The question is which share of Ga replaced by Al gives Ga5Sb4As (Cm) a lattice parameter c of 10.478 Å, to within 0.004 Å, and it is answered by r2SCAN calculations in VASP. Calculations are available only at 0, 20, 60, 80 and 100 %, so the answer has to be chosen from among these settings.

A first calculation at 0 % yields 10.457 Å.

We started at one end of the available settings, and the value there is too low. Only the settings on the opposite side can help, so the next run uses 60 % and yields 10.503 Å.

A straight line through the last two runs reaches the target at about 27 %. The nearest available setting is 20 %, which gives 10.478 Å.

The result agrees with 10.478 Å to within the tolerance, and no further runs are needed.